Which biaxial strain in the (0001) plane gives Al2GaN3 (P-3m1) a band gap of 2.11 eV, within 0.02 eV, is determined here by calculations with PBE in FLEUR. Runs could be performed at -1.2, 0, +1.2 and +2.4 % and at no other settings.

The first run, at -1.2 %, gives 2.15 eV. With the first run placed at the extreme end of the range and its result too high, the search could only move in one direction. +1.2 % was therefore tried next, giving 1.98 eV. The target lies between the results at -1.2 % and +1.2 %, so the next run is at 0 %, between the two. It gives 2.11 eV. The result falls within the tolerance, which concluded the search.